The search looks among 11 crystals of space group I4/mmm for one with a density of states near the Fermi level of 0.30 states/eV per atom, to within 0.01 states/eV per atom. Candidates are calculated one after the other with r2SCAN+D3(BJ) in GPAW. Below, each candidate is listed with its mean atomic mass, which is known beforehand.

\begin{tabular}{lr}
\hline
candidate & mean atomic mass (u) \\
\hline
WAs2 & 111.23 \\
In & 114.82 \\
WGe2 & 109.70 \\
Sr2CuBr2O2 & 61.51 \\
AuCl & 116.21 \\
NbF4 & 33.78 \\
Br & 79.90 \\
I & 126.90 \\
PdBi2 & 174.79 \\
BaAl4 & 49.05 \\
Sn2CS2 & 62.71 \\
\hline
\end{tabular}

The choice is guided by a trend seen in earlier results for crystals of space group I4/mmm: those with a higher mean atomic mass mostly show a higher density of states near the Fermi level. The first candidate is WGe2, with a density of states near the Fermi level of 0.20 states/eV per atom. To bring the value up, a crystal with a higher mean atomic mass is chosen: I, at 126.90 u. It gives 0.48 states/eV per atom. A straight line through the last two results puts the target at a mean atomic mass of about 115.84 u. Among the crystals left, AuCl comes nearest, at 116.21 u, and gives 0.30 states/eV per atom. This meets the target: AuCl gives 0.30 states/eV per atom. In all, three runs were needed.